This section searches 9 crystals that contain oxygen for one with a volume per atom of 16.9 Å³, within 0.1 Å³, calculating one candidate at a time with LDA in the unnamed code. The mean atomic mass, already known, is listed for each candidate below.

```
candidate            mean atomic mass (u)
CdBiClO2 (Cmcm)                      77.8
BaLaTi2O6 (Fm-3m)                    46.8
BaSrRu2O6 (Imm2)                     52.3
SrNbO3 (R-3c)                        45.7
WTeO6 (R-3)                          50.9
Sr3ZnFe2O6 (P4/mmm)                  44.7
Sr2ZrTiO6 (I4/m)                     41.0
Ba2HfTiO6 (P4/mmm)                   59.7
YbWSnO6 (P4mm)                       63.5
```

Guiding the choice is a trend seen in earlier results for crystals that contain oxygen: a higher mean atomic mass mostly goes with a larger volume per atom.

For YbWSnO6, the first candidate, the result is 13.1 Å³.

This is too low, so a crystal with a higher mean atomic mass comes next: CdBiClO2, whose mean atomic mass is 77.8 u. It gives 16.9 Å³.

The target of 16.9 Å³ is met within the tolerance by this crystal, and no further candidates are needed.